Target: a Fermi velocity of 7.537 ×10⁵ m/s ± 0.004 ×10⁵ m/s for NbW2Mo (Imm2). The setting varied is shear strain between [001] and [100], and each run is a PBE calculation in CP2K. The available settings are limited to 0, +1.8, +3.6 and +5.4 %.

Run 1 is at +5.4 % and gives 7.449 ×10⁵ m/s.
An undershoot at the very first run, which used the outermost setting, leaves a single direction open. Moving one step in that direction, to +1.8 %, gives 7.524 ×10⁵ m/s.
Still short of the target, though heading the right way. Continuing to 0 % gives 7.539 ×10⁵ m/s.
As this is close enough to the target of 7.537 ×10⁵ m/s, no further runs were needed.